Calculations with LDA in GPAW were run to find the strain along [0001] under uniaxial stress that brings the density of AlGa3P4 (P3m1) to 3.702 g/cm³, within 0.005 g/cm³. At present, runs can be set up at -2, -1, 0, +1 and +2 % only.

At 0 %, the first run gives 3.723 g/cm³. Because stretching a crystal usually lowers its density, a value that is too high calls for a move toward +2 %. The run there gives 3.677 g/cm³.

A straight line through the last two runs reaches the target at about +0.9 %. The nearest available setting is +1 %, which gives 3.700 g/cm³. This lies within the tolerance, and the search ends here.